Search among crystals that contain iridium for a target Fermi velocity

Among 8 crystals that contain iridium, the search looks for a Fermi velocity of 2.448 ×10⁵ m/s, allowing 0.090 ×10⁵ m/s. Each candidate is calculated separately with TM in VASP 6.6.1.

The table lists the mean nearest-neighbour distance of every candidate, taken from earlier calculations.

| candidate | mean nearest-neighbour distance (Å) |
|---|---|
| TaIr3 (Cu3Au type) | 2.75 |
| RhIr (R-3m) | 2.70 |
| RhIrWMo (Pmmm) | 2.74 |
| PtIrWMo (Pmmm) | 2.73 |
| IrRuWMo (Pmmm) | 2.74 |
| PtIr (R-3m) | 2.73 |
| NbCo2Ir (Heusler) | 2.59 |
| Fe2IrSn (F-43m) | 2.64 |

The search is guided by earlier results for crystals that contain iridium, in which a larger mean nearest-neighbour distance mostly came with a higher Fermi velocity.

Run 1: TaIr3, with a Fermi velocity of 6.227 ×10⁵ m/s. The value is too high. The candidate NbCo2Ir has a smaller mean nearest-neighbour distance, 2.59 Å, and its result is 2.470 ×10⁵ m/s. This matches 2.448 ×10⁵ m/s within the tolerance. The search ends here.